# Minimum direct gap of Ga2O3 (C2/m) as a function of biaxial strain in the (001) plane

We seek the biaxial strain in the (001) plane at which Ga2O3 (C2/m) has a minimum direct gap of 1.67 eV, to within 0.03 eV. The minimum direct gap is calculated with PBE using VASP. Consider only -2, -1, 0, +1 and +2 %, since runs at any other setting are not possible here.

At -2 %, the calculation yields 2.23 eV. At the outermost setting the value is too high. The remaining candidates all lie on one side, and the next is -1 %. This run gives 2.12 eV.

From the last two runs, a linear estimate gives +3.1 %. The run at the nearest setting, +2 %, yields 1.68 eV. This meets the target of 1.67 eV within the tolerance. The search ends after three runs.